Searching crystals of space group P3m1 that contain selenium for one with the wanted band gap

To find a crystal with a band gap of 1.1 eV (within 0.1 eV) among 10 crystals of space group P3m1 that contain selenium, I ran G0W0@PBEsol calculations in VASP 6.6.1, one candidate after another. The crystal structures themselves come from an earlier relaxation with PBEsol.

Here are the candidates with their mean atomic mass, which we already know:

| candidate | mean atomic mass (u) |
|---|---|
| MgZnCdSe3 | 73.2 |
| BaTiSe3 | 84.4 |
| Zn2TeSe | 84.3 |
| MgCdSeS | 61.9 |
| MgZnSe2 | 61.9 |
| Zn2Hg2SeS3 | 88.4 |
| BeCd3Se2S2 | 71.0 |
| Zn4SeS3 | 54.6 |
| ZnBeCdSe3 | 70.6 |
| Mg4TeSeS2 | 46.0 |

Earlier results for crystals of space group P3m1 that contain selenium show that those with a higher mean atomic mass mostly have a smaller band gap, and I used that to guide the choice.

1. The first candidate was Zn2TeSe, with a band gap of 1.3 eV.
2. Too high, so I moved to a crystal with a higher mean atomic mass, namely Zn2Hg2SeS3 (88.4 u), which gave 0.7 eV.
3. A linear estimate from the last two points suggests a mean atomic mass of roughly 85.7 u. The closest remaining candidate is BaTiSe3 at 84.4 u, which gave 1.1 eV.

So this is the crystal in question, and the search ended after three runs.